We search among 13 crystals that contain hafnium for one with a density of 3.78 g/cm³ within 0.20 g/cm³, computing one candidate at a time with revPBE in SIESTA. The mean atomic mass is already known for every candidate. The table lists it:

\begin{tabular}{lrr}
\hline
candidate & structure & mean atomic mass (u) \\
\hline
Hf2N & rutile & 123.7 \\
HfSi3O8 & P2/m & 32.6 \\
Zr2HfO6 & C2 & 50.8 \\
HfPbO3 & cubic perovskite & 86.7 \\
HfSiSnO6 & P2 & 46.8 \\
Li2HfWO6 & P4/m & 47.2 \\
Ba3HfSn2O9 & P-3m1 & 64.8 \\
HfTiSi2Ge2 & F222 & 71.3 \\
ZrHfTi2N4 & P4mm & 52.7 \\
HfV2 & cubic Laves & 93.5 \\
Hf3SnO8 & I-42m & 65.2 \\
HfSiC2 & P6\_3mc & 57.6 \\
Hf3SiO8 & Immm & 57.6 \\
\hline
\end{tabular}

The choice follows a trend seen in earlier results for crystals that contain hafnium. Those with a higher mean atomic mass mostly also have a higher density.

The first candidate is HfSiC2, and its density comes out as 7.08 g/cm³. This is too high, so we take a crystal with a lower mean atomic mass next: HfSiSnO6, whose mean atomic mass is 46.8 u. It gives 3.76 g/cm³. The result lies within the tolerance. We take this crystal as the answer and end the search.